For RuGe (P2_13), we look for the share of Ru replaced by Mo that gives a density of 9.25 g/cm³, to within 0.05 g/cm³. Each run is a PET-OMAD-S calculation in UPET. Only the settings 0, 25, 50, 75 and 100 % are open to calculation, and no values in between can be tried.

Starting at 75 %, we find 9.51 g/cm³.

The value is too high, but from one run we cannot tell the direction. So we try 50 %, which gives 9.76 g/cm³.

Wrong direction, then. At 100 %, on the other side, the result is 9.27 g/cm³.

This result lies within the tolerance, which completes the search.